The question is which of 11 crystals that contain gallium has a shear modulus of 57.93 GPa, within 2.00 GPa. I calculated the shear modulus with SevenNet-0 in SevenNet 0.13.0, one candidate at a time.

Here is the mean nearest-neighbour distance for each candidate, taken from earlier calculations:

```
candidate	mean nearest-neighbour distance (Å)
Ti2GaCo3 (P6_3/mmc)	2.4754
LiGa2 (P6/mmm)	2.6927
Al2GaP3 (P3m1)	2.3824
Ga3CoCu (P3m1)	2.4310
Mn4AlGaB4 (C2/m)	2.0047
Al2Ga2SnO8 (C2/m)	1.8872
AlGa4P4N (Cm)	2.2338
Ga3SbAs2 (P3m1)	2.5102
Al3GaTe2Se2S2 (P1)	2.3891
ScAlGa2O6 (R-3)	1.9429
AlGaCu2Se4 (P-3m1)	2.3707
```

What helps here is that, in earlier results for crystals that contain gallium, a larger mean nearest-neighbour distance has mostly come with a lower shear modulus. So the mean nearest-neighbour distance can guide which one to check.

First up: LiGa2, with a shear modulus of 9.50 GPa. That's below the target. Next is AlGa4P4N, whose mean nearest-neighbour distance is smaller at 2.2338 Å, and it gives 29.44 GPa. Since the result is below the target, I picked a crystal with a smaller mean nearest-neighbour distance, Al2Ga2SnO8 with 1.8872 Å, and got 69.60 GPa. Drawing a straight line through the previous two points, the target should be near a mean nearest-neighbour distance of 1.9879 Å. The nearest remaining candidate is Mn4AlGaB4, at 2.0047 Å, which gives 63.31 GPa. After four runs, I have to report that the search came up empty. The results and the search rule both point to a mean nearest-neighbour distance somewhere between 2.0047 Å and 2.2338 Å, and there's no untried candidate in that interval. Mn4AlGaB4's value of 63.31 GPa was the nearest we got.